Using SevenNet-l3i5+D3(BJ) in SevenNet, candidates from 17 crystals that contain germanium are calculated one after another to find a maximum zone-centre phonon frequency without LO shift of 248.4 cm⁻¹, within 30.0 cm⁻¹.

Earlier calculations give the volume per atom of each candidate, as listed below.

| candidate | structure | volume per atom (Å³) |
|---|---|---|
| HfZn2GeO6 | R3 | 10.7 |
| ZrSi4GeN8 | Pm | 11.9 |
| Si2GePbO8 | C2 | 14.9 |
| CdGeCl6 | R3 | 25.1 |
| GeSeS | P3m1 | 20.3 |
| CdGeAs2 | I-42d | 25.3 |
| In2SiGeO7 | Cm | 12.7 |
| SiGeS4 | P-4m2 | 21.6 |
| GePbAs2 | R3m | 29.2 |
| Sc2HfGeO7 | Cmc2_1 | 11.8 |
| HfSi2GeO8 | I-4m2 | 10.2 |
| GeCO4 | F-43m | 15.2 |
| Hf2SiGeO8 | I-4 | 10.1 |
| Li8GeO6 | R-3 | 8.0 |
| Li2CdGeSe4 | I-42m | 23.9 |
| Mg2GeSnO6 | R3 | 10.5 |
| Ge5SnN8 | R-3m | 10.7 |

For crystals that contain germanium, earlier results point to a link: a larger volume per atom usually comes with a lower maximum zone-centre phonon frequency without LO shift. The search uses this as a guide. First in line is SiGeS4, whose maximum zone-centre phonon frequency without LO shift is 584.3 cm⁻¹. Too high. Next comes GePbAs2, whose volume per atom is larger, at 29.2 Å³, and its result is 250.0 cm⁻¹. With this result, the crystal sought has been found.